Which share of S replaced by Te gives CdS (zinc blende) a maximum zone-centre vibration frequency of 150.45 cm⁻¹, to within 7.00 cm⁻¹? We find out by calculating with PBEsol in VASP 6.6.1. The runs are limited to 0, 25, 50, 75 and 100 %, and nothing in between.

Running first at 75 %, we get 239.47 cm⁻¹. We're above the target, but with a single run we can't tell which direction helps. So we run at 50 % and get 252.52 cm⁻¹.

The last step takes us further off, so we switch sides and run 100 %. It gives 147.51 cm⁻¹. This one lands close enough to 150.45 cm⁻¹, inside the tolerance, and the search ends. We can interpolate between the runs to find where exactly 150.45 cm⁻¹ falls: at about 99.2 %.